A wanted mean nearest-neighbour distance among crystals that contain mercury

The question is which of 16 crystals that contain mercury comes within 0.0080 Å of a mean nearest-neighbour distance of 2.6746 Å. Calculations with Stillinger-Weber in LAMMPS check one candidate at a time.

The mean atomic mass of each candidate, known beforehand, appears below.

| candidate | structure | mean atomic mass (u) |
|---|---|---|
| ZnHg3Se4 | Amm2 | 123 |
| Cd3Hg2SeS4 | R3m | 95 |
| Cd3HgS4 | Cm | 83 |
| CdHgTeSe | Pm | 130 |
| Cd5HgTeSe5 | P3m1 | 107 |
| ZnHg6S7 | I-4m2 | 107 |
| Zn3Hg3Te5Se | P31m | 126 |
| Hg6Se5S | R3 | 136 |
| ZnHg3Se2S2 | Pm | 111 |
| CdHg2Se2S | Imm2 | 117 |
| Hg3Se2S | Imm2 | 132 |
| Cd2HgSe2S | Imm2 | 103 |
| Zn2HgSe3 | I2_12_12_1 | 95 |
| Zn2Cd2HgSeS4 | Cm | 76 |
| Hg3Te2S | I-4m2 | 148 |
| Cd3HgTe4 | P-4m2 | 131 |

Among crystals that contain mercury, earlier results show that a higher mean atomic mass mostly goes with a larger mean nearest-neighbour distance. This guides the choice.

The search begins with Zn3Hg3Te5Se, whose mean nearest-neighbour distance is 2.6248 Å. That is too low, so the next candidate has a higher mean atomic mass: Hg6Se5S, at 136 u. It gives 2.5933 Å. The result for Hg6Se5S moves away from the target, against the rule of thumb, so the mean atomic mass does not decide everything. Since the value is too low, we choose Hg3Te2S, whose mean atomic mass is higher at 148 u. Its result is 2.6775 Å. That is within the tolerance, so this crystal is the one sought. The search stops here.